## Finding the biaxial strain in the (0001) plane at which MgO (wurtzite) reaches a target minimum direct gap

Finding the biaxial strain in the (0001) plane at which the minimum direct gap of MgO (wurtzite) is 4.533 eV, within 0.020 eV, took several HSE03 calculations in VASP, which I describe below. The crystal structures themselves had been relaxed beforehand with PBE. The settings open to us are 0, +0.75, +1.5 and +2.25 %, and no other values can be run.

To begin with I tried +0.75 %, which gave 4.656 eV.

It was too high, and without a second point I had no idea which way to go, so I ran 0 % as well, giving 4.749 eV.

A linear estimate from the last two runs gives roughly +1.74 %, and since +1.5 % is the nearest available setting, I ran that and obtained 4.567 eV.

The value moved toward the target without reaching it, so the next run was at +2.25 %, further in the same direction, and came out at 4.492 eV.

No setting reached the target in the end. +1.5 % and +2.25 % are neighbours among the available settings, and 4.533 eV lies between their results, yet neither result falls within the tolerance. The closer of the two is +1.5 %, with 4.567 eV, and a straight line between them reaches the target at about +1.84 %.